**Finding the biaxial strain in the (001) plane at which GaAlAs2 (P-4m2) reaches a target minimum direct gap**

We seek the biaxial strain in the (001) plane at which the minimum direct gap of GaAlAs2 (P-4m2) reaches 1.884 eV within 0.009 eV, using calculations with G0W0@PBE in VASP 6.6.1. Structural relaxation was carried out beforehand with PBEsol. Calculations are available only at -4.5, -3, -1.5 and 0 %.

A first run at 0 % gives 1.791 eV. The first run used an extreme setting and gave a value below the target, so only settings on one side remain. The next is -3 %, which gives 1.934 eV.

A linear estimate from the last two runs puts the target at about -2.0 %. The nearest setting available is -1.5 %, which gives 1.886 eV. This lies within tolerance, so the search stops after three runs.